The question is which of 11 crystals that contain magnesium reaches a formation energy of -1.940 eV/atom, within 0.090 eV/atom. I compute the candidates one by one with PBEsol in SIESTA.

The mean atomic mass of each candidate is already known and is listed below.

```
candidate,mean atomic mass (u)
MgHgSe10 (C2/m),84.6
MgIn2 (C2/m),84.6
MgZn2O3 (I4/mmm),33.8
MgZnCd2O4 (Cmc2_1),47.3
Mg3Pd (Cu3Au type),44.8
MgGeO2 (Cmc2_1),32.2
MgAlInO4 (R3m),32.9
MgZnCdTe3 (P3m1),97.5
Li2MgTa2O7 (I4/mmm),42.7
MgZn6CdO8 (Imm2),41.1
MgZn2SeS2 (P3m1),49.7
```

For crystals that contain magnesium, a higher mean atomic mass has mostly gone with a higher formation energy in earlier results, and this guided my choice.

For MgAlInO4, the first candidate, I get -2.463 eV/atom. Too low, so next comes Mg3Pd with a higher mean atomic mass of 44.8 u, giving -0.337 eV/atom. A linear estimate gives a mean atomic mass of about 35.8 u. The nearest remaining candidate is MgZn2O3 with 33.8 u, and its result is -1.949 eV/atom. This is the crystal I was looking for.